I search for the strain along [100] under uniaxial stress that brings the band gap of Ba2Sn3PbO9 (P4/mmm) to 1.630 eV ± 0.010 eV, calculating with r2SCAN in VASP 6.6.1. Runs are available at 0, +1, +2 and +3 % and at no other settings.

At 0 %, the result is 1.779 eV.

My first run used the setting at one end of the range, and its result came out too high. That leaves only settings on one side, so I ran +2 % next, which gives 1.634 eV.

The value is close enough to 1.630 eV, so I end the search after two runs.